Looking through crystals of four elements for the right band gap

Which of 12 crystals of four elements has a band gap of 3.6 eV, to within 0.1 eV? We calculate the band gap for one candidate at a time, using rSCAN in VASP 6.6.1. The crystal structures used here had already been relaxed with PBE, which is a different method.

The following table gives the mean atomic mass of each candidate. These values are already known.

| candidate | structure | mean atomic mass (u) |
|---|---|---|
| Ge2SnTe2S | P3m1 | 92 |
| Sr2ZrPbO6 | P4/mmm | 57 |
| SiGeSnN4 | Pm | 39 |
| Sc2Ga2SiO8 | C2/m | 30 |
| Pb2BiPS6 | C2/m | 85 |
| TaWSiC | R3m | 101 |
| Ba3HfTi2O9 | Amm2 | 55 |
| ZrPbAsN | P3m1 | 97 |
| CaGa2Si2O8 | P-3c1 | 28 |
| Mn2InCuTe4 | I-42m | 100 |
| Sr2NbRuO6 | I4/m | 47 |
| HfSnPb2O6 | P4/mmm | 81 |

For crystals of four elements, earlier results suggest that the band gap is mostly smaller where the mean atomic mass is higher. This is our guide in choosing the next candidate.

We begin with HfSnPb2O6, which gives a band gap of 2.8 eV. Since the value is too low, we look for a lower mean atomic mass. Sr2ZrPbO6 has 57 u, and its result is 2.0 eV. This time the rule of thumb fails: Sr2ZrPbO6 is further from the target than before. So mean atomic mass is not all that counts, and we keep going. We are below the target, so we go to CaGa2Si2O8, whose mean atomic mass is lower at 28 u. This gives 4.4 eV. A linear estimate from the last two results suggests a mean atomic mass of about 38 u. Among those left, SiGeSnN4 is nearest at 39 u. Its result is 1.9 eV. If we draw a straight line through the last two results, the target falls at a mean atomic mass of roughly 32 u. The closest remaining candidate is Sc2Ga2SiO8 (30 u), which gives 3.6 eV. This is close enough, so this crystal is our answer after five runs.